## Screening point defects in crystals that contain bromine for a target maximum gap near the Fermi level

Using rev-vdW-DF2 in VASP, we calculate the maximum gap near the Fermi level of 12 point defects in crystals that contain bromine in sequence until one reaches 1.26 eV within 0.08 eV.

Previous calculations provide the following values of distance to the site's neighbours for the candidates:

```
candidate  crystal structure                                             defect  mean distance to neighbours (Å)
Ga2AsBr                  R3m  14.3% S, −0.5% biaxial strain in the (0001) plane                             2.41
NbBr4                   C2/m                                           4.17% Te                             2.71
Bi2BrClO2               P4mm                         Cd-doped, cell of 24 atoms                             2.38
BeBr2                   Ibam                                              5% Se                             2.20
BrF3                  Cmc2_1                                           12.5% Te                             1.89
TiBr3                    R-3                                             25% Mn                             2.62
BiBr3                   C2/m                         Si-doped, cell of 32 atoms                             2.60
AuBr                P4_2/ncm                                           12.5% Pt                             2.44
InBr                    Cmcm                                              25% S                             2.93
H6C6Br3N              P2_1/m                          S-doped, cell of 32 atoms                             1.71
GePbPBr               Pmn2_1                                           12.5% Al                             2.40
BiSBr                   Pnma                         Se-doped, cell of 24 atoms                             2.94
```

For point defects in crystals that contain bromine, a smaller maximum gap near the Fermi level has mostly been found together with a larger distance to the site's neighbours, and the selection relies on this. We start with BeBr2 with 5% Se, which gives 3.91 eV. This is too high, so a crystal with a larger distance to the site's neighbours follows: Se-doped BiSBr, with 2.94 Å. It gives 1.20 eV. The search concludes with this crystal, which matches the target.